# Adjustment of the volume per atom of BaNa2MgP2O8 (P-3) by biaxial strain in the (0001) plane

The aim is to determine the biaxial strain in the (0001) plane for which BaNa2MgP2O8 (P-3) attains a volume per atom of 11.97 Å³, within a tolerance of 0.02 Å³. The calculations are carried out in UPET 0.3.1 with PET-MAD-S 1.6. Calculations are available only at the following settings: -2.25, -1.5, -0.75 and 0 %.

The initial setting is 0 %, and the corresponding result is 12.10 Å³. So far the result is too high. It is known that stretching a crystal usually gives it more volume. The search therefore moves to -0.75 %, which yields 11.97 Å³. This is close enough to the target of 11.97 Å³ to satisfy the tolerance. The search therefore ends, having required two runs.